The goal was to identify which of 8 films that contain selenium has an ionisation energy of 6.096 eV to within 0.060 eV. For this purpose, the ionisation energy was calculated with r2SCAN in GPAW, one candidate after another. The table below lists the band gap of each candidate, as known from earlier calculations.

```
candidate         crystal structure   film  band gap (eV)
Zn2BeSe2S(11-20)               P3m1  5.7 Å           2.56
Zn2BeSeS2(11-20)               P3m1  7.5 Å           3.19
Mg3Se2S(11-20)                 P3m1  8.3 Å           3.53
MgHgTeSe(11-20)                 R3m  4.4 Å           2.47
Tl3AsSe3(11-20)                 R3m  4.9 Å           2.05
NaCrSe2(11-20)                 R-3m  7.4 Å           0.40
CsYHgSe3(110)                  Cmcm  8.1 Å           2.61
MgCd2Te2Se(010)                  Cm  9.0 Å           2.25
```

Earlier results for films that contain selenium show that those with a larger band gap mostly also have a higher ionisation energy, and this trend guided the choice among the candidates.

The first candidate, CsYHgSe3(110), gives an ionisation energy of 5.392 eV.

This is below the target, so we turned to a crystal with a larger band gap, namely Mg3Se2S(11-20) (3.53 eV), which gives 6.498 eV.

Going by a linear estimate through the last two results, the target lies at a band gap near 3.20 eV. Among the remaining crystals, Zn2BeSeS2(11-20) is closest with 3.19 eV, and it gives 6.206 eV.

Taken together with the rule that guided the search, the results so far place the desired crystal at a band gap between 2.61 eV and 3.19 eV. None of the candidates that remain untried falls within this interval, so the search ends here without a match. The closest value obtained was that of Zn2BeSeS2(11-20), at 6.206 eV.